This search covers 10 crystals with the antifluorite structure and targets a longitudinal speed of sound of 3.887 km/s within 0.100 km/s. The longitudinal speed of sound is calculated for each candidate in turn, with CHGNet 0.3.0 in the chgnet package. Earlier calculations provide the following mean nearest-neighbour distances for the candidates.

| candidate | mean nearest-neighbour distance (Å) |
|---|---|
| Mg2Ni | 2.6542 |
| Mg2Ge | 2.7815 |
| Mg2Si | 2.7550 |
| Mg2Pb | 3.0069 |
| Rb2Te | 3.7258 |
| Mg2Cu | 2.7012 |
| Al2Au | 2.6221 |
| Rb2S | 3.3852 |
| Rb2Se | 3.5093 |
| Mg2Sn | 2.9502 |

For crystals with the antifluorite structure, earlier results suggest that the longitudinal speed of sound is mostly lower where the mean nearest-neighbour distance is larger, and the search follows this trend.

The first result, for Mg2Pb, is 2.489 km/s. The result is below the target. Next is Al2Au, with a smaller mean nearest-neighbour distance of 2.6221 Å, giving 3.864 km/s. This is the crystal we were after, which completes the search.